A wanted lattice parameter c for AlNiCu (Imma): finding the right pressure

The task is to find the pressure at which AlNiCu (Imma) has a lattice parameter c of 6.5702 Å, within 0.0040 Å. For this, calculations are made with HSE06 in the unnamed code. Runs are restricted to a fixed set of settings, namely 0, 1.5, 3, 4.5 and 6 GPa.

A value of 6.6497 Å is found in the first run, which is made at 0 GPa. The result obtained so far is too high. This can be corrected by using the fact that pressure usually shortens the lattice parameters. On that basis 1.5 GPa is chosen, giving 6.6283 Å. If a straight line is drawn through the last two results, the target is reached at about 5.6 GPa. The run is made at the nearest available setting, 6 GPa, and gives 6.5708 Å. This is within the tolerance, so the search is complete.

The runs are collected in the following table in the order in which they were carried out.

```
pressure (GPa)   c (Å)
0               6.6497
1.5             6.6283
6               6.5708
```